Among 10 crystals of space group C2/m, a crystal with a maximum zone-centre phonon frequency without LO shift of 270.9 cm⁻¹ (tolerance 20.0 cm⁻¹) was sought. Each candidate was calculated in turn with LDA in SIESTA 5.4.2.

From earlier calculations, the mean nearest-neighbour distance was available for every candidate:

```
candidate   mean nearest-neighbour distance (Å)
TiSnS4                                     2.44
Li5TaO5                                    1.94
SnPb4Te3S2                                 2.98
TiSn2S6                                    2.49
SrW2O6                                     1.96
Sr2HfPbO6                                  2.14
GaAlSb2                                    2.82
TaIr5                                      2.70
Sc4InN5                                    2.19
GeSn                                       2.73
```

For crystals of space group C2/m, earlier results indicated that the maximum zone-centre phonon frequency without LO shift was mostly lower where the mean nearest-neighbour distance was larger. The search made use of this. The search started with SnPb4Te3S2, which gave 190.8 cm⁻¹. Too low. The next candidate, GaAlSb2, had a smaller mean nearest-neighbour distance (2.82 Å) and gave 258.0 cm⁻¹. The result met the target of 270.9 cm⁻¹ within the tolerance, so this was the crystal being sought.